**Screening crystals of three elements for a target maximum zone-centre phonon frequency without LO shift**

The goal was to identify which of 10 crystals of three elements has a maximum zone-centre phonon frequency without LO shift of 360.2 cm⁻¹ to within 20.0 cm⁻¹. For this purpose, the maximum zone-centre phonon frequency without LO shift was calculated with PET-OMat-S in UPET, one candidate after another.

The table below lists the volume per atom of each candidate, as known from earlier calculations.

```
candidate  structure  volume per atom (Å³)
FeNi2Pt          R3m                 12.55
ZrV6N7           R-3                  9.37
YSc4N5          R-3m                 12.15
Co3Ni2Pd2        R3m                 12.30
CoNiB2        Pmc2_1                  7.88
EuGeP2          P3m1                 27.65
GaBi3Br3       Pm-3m                 33.36
Co3RuSi8        C2/m                 13.57
NiCu5Sn2        Amm2                 14.13
ZrNiSi2         Pmm2                 15.24
```

For crystals of three elements, a larger volume per atom has mostly been found alongside a lower maximum zone-centre phonon frequency without LO shift in earlier results, which informed the order in which candidates were examined.

For the first candidate, CoNiB2, we obtain a maximum zone-centre phonon frequency without LO shift of 720.7 cm⁻¹.

This is above the target, so we turned to a crystal with a larger volume per atom, namely EuGeP2 (27.65 Å³), which gives 370.4 cm⁻¹.

The crystal thus meets the target of 360.2 cm⁻¹ within the tolerance and is the one the search was aimed at.